Using PBEsol in the unnamed code, we calculate the minimum direct gap of 14 crystals of space group Cmmm that contain oxygen one by one until a value of 2.217 eV, within 0.060 eV, is found.

The formation energy of each candidate is known from earlier calculations and is listed below.

```
candidate,formation energy (eV/atom)
Ta2O5,-2.8771
BaZn3O4,-1.5440
La4TeSO4,-3.0719
HfTiO4,-3.2785
TiGeO4,-2.4274
TaSbO4,-2.0749
Ba2CaTi3O9,-3.2039
TiSiO4,-2.8981
HfTi2Pb3O9,-2.4182
Ba3HfTi2O9,-3.2823
Ti3PbO8,-2.5115
Zr3GeO8,-2.9659
GeSn3O8,-1.7145
TaNbO5,-2.6466
```

The choice of candidates follows a trend from earlier results for crystals of space group Cmmm that contain oxygen: a higher formation energy mostly comes with a smaller minimum direct gap.

As the first candidate, TiGeO4 has a minimum direct gap of 1.248 eV. This is below the target, so a crystal with a lower formation energy is next: Ba2CaTi3O9, with -3.2039 eV/atom. It gives 1.944 eV. The value is too low. We therefore turn to Ba3HfTi2O9, whose formation energy is lower at -3.2823 eV/atom, and obtain 2.225 eV. It is the crystal that was looked for, and the search ends here.